SiC (P6_3mc): biaxial strain in the (11-20) plane for a specified strain normal to the plane

At which biaxial strain in the (11-20) plane does SiC (P6_3mc) have a strain normal to the plane of −0.40 %, within 0.05 %? This is determined with PBEsol calculations in GPAW 26.7.0. Permitted settings for the runs are -1.6, -0.8, +0.8 and +1.6 %. Intermediate values are not available.

A first calculation at −0.8 % yields 0.30 %. A crystal that is stretched in a plane usually gets thinner across it. As the value is too high, +1.6 % is the next setting to try. It gives −0.51 %. The target lies between the results at −0.8 % and +1.6 %. The next run, at +0.8 %, gives −0.27 %. Look at +0.8 % and +1.6 %. No other setting lies between them. The target of −0.40 % falls between their results. But both results miss the tolerance. So the search ends with +1.6 % as the closest, at −0.51 %. Drawing a straight line between the two results gives about +1.23 %.

For reference, the runs described above are tabulated below in chronological order.

| strain (%) | normal strain (%) |
|---|---|
| −0.8 | 0.30 |
| 1.6 | −0.51 |
| 0.8 | −0.27 |